At what pressure does the minimum direct gap of BeCdNCl (P3m1) reach 0.65 eV, to within 0.01 eV? We answer this with calculations using WC in SIESTA 5.4.2. Only the settings 0, 5, 10 and 20 GPa are open to calculation, and no values in between can be tried.

The search opens with a run at 0 GPa, which gives 0.57 eV. Starting at an end of the range gave a value that was too low. That leaves a single direction to search in, and the next choice is 10 GPa. It yields 0.66 eV. This meets the tolerance, and no further runs are needed. An exact value of 0.65 eV would lie, by interpolation, at about 8.89 GPa.